This search finds the share of Si replaced by Ge that gives Si2N2O (Cmc2_1) a band gap of 3.5 eV, within 0.1 eV. Each run is a BLYP calculation in VASP 6.6.1. All calculations use structures previously relaxed with r2SCAN. Only the settings 0, 25, 50, 75 and 100 % can be computed.

The search starts at 0 %, which gives 5.2 eV.

Starting from an end of the range gave a value that was too high. All remaining settings lie on one side, and 50 % is next. The result is 4.0 eV.

A straight line through the two latest results meets the target near 71 %, so the next run uses 75 % and gives 3.4 eV.

The value falls within the tolerance, and no further runs are needed.